# Search over biaxial strain in the (001) plane for a target volume per atom of In4SbAs2P (Cm)

At which biaxial strain in the (001) plane does the volume per atom of In4SbAs2P (Cm) reach 28.337 Å³, within 0.030 Å³? PBEsol calculations in GPAW answer this. No setting other than -2.25, -1.5, -0.75 and 0 % can be run.

At 0 %, the first result is 28.793 Å³. So far the result is too high, and stretching a crystal usually gives it more volume. The search therefore moves to -1.5 % and obtains 28.331 Å³. The result is close enough to 28.337 Å³, and the search ends here.